Using MACE 0.3.16 with MACE-MPA-0+D3(BJ), the elastic constant C33 is calculated for candidates from 9 crystals of space group R3, one at a time, until one reaches 204 GPa within 5 GPa. The volume per atom of each candidate is known from earlier calculations and is listed below.

```
candidate	volume per atom (Å³)
HfZn2GeO6	10.86
MgZnSn2O6	11.55
LaGaBi2O6	14.88
ZrCdAu6S6	23.22
Al3GaSe6	20.41
Al2GaInSe6	21.60
Lu3GaO6	12.41
NaLiTaNbSe6	22.55
LaSc2BiO6	13.72
```

Previous results show a tendency, within crystals of space group R3, for a larger volume per atom to go with a lower elastic constant C33. This informs the order in which candidates are examined.

Al2GaInSe6 is taken first, and its elastic constant C33 is 112 GPa. This is too low, so a crystal with a smaller volume per atom comes next: LaSc2BiO6, whose volume per atom is 13.72 Å³. It gives 117 GPa. Since the result is below the target, HfZn2GeO6 is chosen next for its smaller volume per atom of 10.86 Å³. Its result is 204 GPa. With this the search is complete after three runs: this is the crystal required.